The runs below search 12 crystals of three elements for one with a transverse speed of sound of 3.4 km/s, within 0.1 km/s. Candidates are taken in turn, and each is calculated with PBEsol in the unnamed plane-wave code.

For each candidate, the volume per atom is already available from earlier calculations and is collected in the table that follows.

```
candidate  structure  volume per atom (Å³)
MgSnO3           R-3                  11.3
Cd6Se5S           R3                  27.5
TiTaN2         P-3m1                  10.1
Pb3SeS2       I4/mmm                  26.6
GaInP2         P-4m2                  22.7
GaInO3      P6_3/mmc                  11.5
ZrW3C4          R-3m                  10.7
BaZn3Ga         I4mm                  21.1
Hg3Te2S         P3m1                  31.3
Hf2GeSn          R3m                  21.8
Ti2NbPt      Heusler                  15.5
Ti4BN3         Pm-3m                   9.7
```

Among crystals of three elements, earlier results indicate that a larger volume per atom mostly goes with a lower transverse speed of sound, so the search was steered by the volume per atom of each candidate.

Calculating Ti4BN3 first yields a transverse speed of sound of 6.0 km/s.

The result is too high. A crystal with a larger volume per atom is chosen next, namely GaInP2, with 22.7 Å³, and the calculation gives 3.0 km/s.

The last two results, joined by a straight line, point to a volume per atom of about 21.0 Å³. Since BaZn3Ga comes nearest among those left, with 21.1 Å³, it is calculated next and gives 1.9 km/s.

Contrary to the rule of thumb, BaZn3Ga took the value further from the target. The volume per atom evidently does not decide the outcome by itself, and the search goes on. To bring the value up, the search turns to GaInO3, which has a smaller volume per atom of 11.5 Å³. Its result is 3.4 km/s.

This crystal is the one that was looked for, and the search stopped here.